For Mg2AlAgSe4 (I-42m), we want to find the biaxial strain in the (001) plane at which the birefringence comes to -0.090, within 0.001. We answer this with calculations using PBEsol in the unnamed code. It helps to know from the start that runs are possible only at 0, +0.8, +1.6 and +2.4 % and at no setting in between.

As a starting point we choose 0 %, and the calculation gives -0.064.

With +0.8 %, the next run gives -0.072. We chose this setting because the first run, made at one end of the range, gave a value that was too high, which leaves only the settings on one side.

A linear estimate from the last two runs puts the target at about +2.60 %. The nearest setting we can use is +2.4 %, which gives -0.090.

We have reached -0.090 within the tolerance, and the search ends here.